The mean nearest-neighbour distance of SnSb2Te2Se2 (R-3m) as a function of biaxial strain in the (0001) plane

Calculations with PET-OMat-S in UPET are used to find the biaxial strain in the (0001) plane at which the mean nearest-neighbour distance of SnSb2Te2Se2 (R-3m) comes to 2.9796 Å, to within 0.0005 Å. Calculations are available only at -1.6, -0.8, 0, +0.8 and +1.6 %.

Starting at 0 %, the calculation gives 2.9739 Å. So far the result is too low. It is known that stretching a crystal usually moves its atoms apart. The search therefore moves to +0.8 %, and the result there is 2.9796 Å. This satisfies the tolerance. The search therefore ends, having required two runs in total.